Which strain along a shortest lattice vector under uniaxial stress gives GeSn3S8 (single layer) an ionisation energy of 6.617 eV? A result within 0.010 eV counts as a hit. Runs are made with PBEsol in GPAW 26.7.0. Settings in between cannot be run. The allowed settings are 0, +1, +2 and +3 %.

A first run at 0 % gives 6.581 eV.

The first run sits at one end of the available settings. Its value is too low. Settings on one side remain to be tried. Next comes +1 %, with a result of 6.646 eV.

Here the target of 6.617 eV lies between two neighbouring settings, 0 % and +1 %. Neither of their results is within the tolerance. Of the two, +1 % comes closest, at 6.646 eV. Interpolating linearly, the target would be met at about +0.6 %.